## Finding the strain along [1-100] under uniaxial stress that gives MgSiO3 (R-3) a chosen density

For MgSiO3 (R-3), which strain along [1-100] under uniaxial stress gives a density of 3.88 g/cm³? Within 0.01 g/cm³ is close enough. Calculations with HSE06 in VASP will tell. Runs are only possible at -4.5, -3, -1.5 and 0 %.

Run one, at 0 %, returns 3.82 g/cm³.

The result so far is too low. Physics gives a guide here: stretching a crystal usually lowers its density. Following it, we choose -3 % and obtain 3.88 g/cm³.

This is within the tolerance, so the search ends.